# Matching a prescribed lattice parameter b within crystals of space group Fmmm that contain iodine

Which of 8 crystals of space group Fmmm that contain iodine has a lattice parameter b of 13.00 Å, to within 0.10 Å? The lattice parameter b is obtained candidate by candidate from PBE calculations in VASP 6.6.1. The candidates and their previously known mean atomic mass are as follows.

\begin{tabular}{lr}
\hline
candidate & mean atomic mass (u) \\
\hline
CaPI & 66.0 \\
NaAlAsI & 62.9 \\
CsSnPbI5 & 136.7 \\
CaBiI & 125.3 \\
CaSbI & 96.2 \\
CsGeI2Br & 107.8 \\
InTlAsI & 130.3 \\
CsAuIBr2 & 123.3 \\
\hline
\end{tabular}

In earlier work on crystals of space group Fmmm that contain iodine, crystals with a higher mean atomic mass were mostly found to have a larger lattice parameter b. The search uses this tendency to select candidates. The initial calculation, for CaBiI, yields 9.67 Å. The value lies below the target. The search therefore moves to CsSnPbI5, with a higher mean atomic mass of 136.7 u, and obtains 12.95 Å. With its result inside the tolerance, this crystal is the one sought, and no further candidates are examined.